# Selection of a crystal by ionisation energy from films with (110) faces

The aim was to find which of 10 films with (110) faces had an ionisation energy of 6.36 eV, within 0.07 eV. The ionisation energy was calculated with HSE06 in VASP, one candidate at a time. Structural relaxation had been carried out earlier with a different method, PBEsol. Earlier calculations had already given the band gap of every candidate. These values were as follows.

```
candidate     crystal structure                    film  band gap (eV)
AlN(110)            zinc blende                   7.7 Å           3.55
HgS(110)            zinc blende                  10.4 Å           1.37
PbSe(110)             rock salt                   8.6 Å           1.63
InAs(110)           zinc blende                   6.5 Å           0.97
CdS(110)              rock salt                  17.2 Å           0.84
In2IBr(110)                Amm2                   9.8 Å           1.84
CdO(110)            zinc blende                   5.4 Å           1.95
Al3Sb2P(110)                  –  13 Å, P at the surface           1.23
LiAlH4(110)               P-43m                   8.5 Å           4.86
TiSnS4(110)                Imma                  10.0 Å           1.69
```

For films with (110) faces, earlier results showed that the ionisation energy was mostly higher where the band gap was larger. The search made use of this.

PbSe(110) was calculated first and gave 5.02 eV. This was too low, so a crystal with a larger band gap came next: AlN(110), with 3.55 eV. It gave 6.34 eV. This crystal met the tolerance, and the search stopped after two runs.